The task is to find which of 15 crystals that contain tungsten has a Debye temperature of 358.47 K, within 5.00 K. We calculate the Debye temperature one candidate at a time with EAM in LAMMPS. The table below lists the volume per atom of each candidate from earlier calculations.

```
candidate	volume per atom (Å³)
WMo (CsCl type)	15.899
Ti4W5 (P-3m1)	16.582
Ta2W2Mo (Fmm2)	16.582
W3Mo (Fm-3m)	15.895
Ti2W5 (C2/m)	16.301
TiTaW2 (Cmm2)	16.760
Ti3TaW4 (Cmmm)	16.760
ZrW (Cmmm)	18.538
TaW4Mo3 (Cmmm)	16.029
Ta3WMo2 (Amm2)	16.723
Ta2CoW (Heusler)	15.960
Ta3W4 (R3)	16.651
TaW2Mo (C2/m)	16.265
Ag3W5 (C2/m)	16.954
TaW6 (Fmmm)	16.101
```

Earlier results show a trend within crystals that contain tungsten. A larger volume per atom mostly comes with a lower Debye temperature, which points to the next candidate.

The first candidate is Ta3WMo2, with a Debye temperature of 326.38 K. To raise the value, we pick a crystal with a smaller volume per atom, TaW2Mo at 16.265 Å³. It gives 358.29 K. This crystal meets the target of 358.47 K, so the search ends after two runs.